A target Young's modulus among crystals of space group Pm

Using UPET 0.3.1 and PET-OMAD-S, the Young's modulus of 11 crystals of space group Pm is calculated one candidate at a time until a value of 246.46 GPa within 9.00 GPa is found. The mean nearest-neighbour distance of each candidate is known from earlier calculations and is listed below.

| candidate | mean nearest-neighbour distance (Å) |
|---|---|
| Mg3CdTe2Se2 | 2.631 |
| Hg2BiSbAs2 | 2.823 |
| Ga3In5Sb5P3 | 2.560 |
| Ta2NbCN2 | 2.089 |
| Zn2Cd4Se3S3 | 2.463 |
| Nb5Pt3Si8 | 2.481 |
| KLaAl2As2 | 2.742 |
| Sc4AlGa3N8 | 1.969 |
| GeSn2Pb | 2.704 |
| Ti3PtSi4 | 2.457 |
| Mg2Zn2TeSe3 | 2.496 |

For crystals of space group Pm, earlier results indicate that the Young's modulus is mostly lower where the mean nearest-neighbour distance is larger. Candidates are chosen accordingly.

Calculation of the first candidate, KLaAl2As2, yields 33.40 GPa.

With the result too low, Ti3PtSi4 is calculated next, as its mean nearest-neighbour distance of 2.457 Å is smaller. The value obtained is 144.06 GPa.

A smaller mean nearest-neighbour distance is sought because the last value is too low. The candidate Ta2NbCN2 (2.089 Å) is taken and gives 402.66 GPa.

In total, three runs were made. According to the results and the rule of the search, the mean nearest-neighbour distance of the wanted crystal should lie between 2.089 Å and 2.457 Å. Since no untried candidate has a value in that range, the search is stopped. The nearest result was that of Ti3PtSi4, 144.06 GPa.